Using MACE-MPA-0 in MACE, I search for the biaxial strain in the (0001) plane at which the density of AlGa2InO6 (R3) equals 6.02 g/cm³, within 0.01 g/cm³. For this question, I am limited to -0.75, 0, +0.75 and +1.5 %.

A run at +1.5 % comes first, and it yields 5.94 g/cm³. My result is too low at this point. Since stretching a crystal usually lowers its density, the next setting should be 0 %. It gives 6.05 g/cm³. If I draw a straight line through the last two results, it meets the target near +0.41 %. I run the closest available setting, +0.75 %, and obtain 6.00 g/cm³. No setting meets the tolerance. The target of 6.02 g/cm³ lies between the results for 0 % and +0.75 %, which are neighbours, but neither is close enough. The closest is +0.75 %, with 6.00 g/cm³. A straight line between the two results reaches the target at about +0.45 %.